This entry records a search for the biaxial strain in the (0001) plane at which AlInO3 (R32) attains a mean nearest-neighbour distance of 1.9800 Å to within 0.0007 Å, using PBEsol in Quantum ESPRESSO 7.5. Calculations for this entry are available only at -0.5, 0, +0.5 and +1 %.

Starting at 0 %, the calculation gives 1.9708 Å. Given that stretching a crystal usually moves its atoms apart, a result that is too low calls for a move toward +1 %. The run there gives 1.9800 Å. The result lies within the allowed deviation from the target, so the search ends after two runs.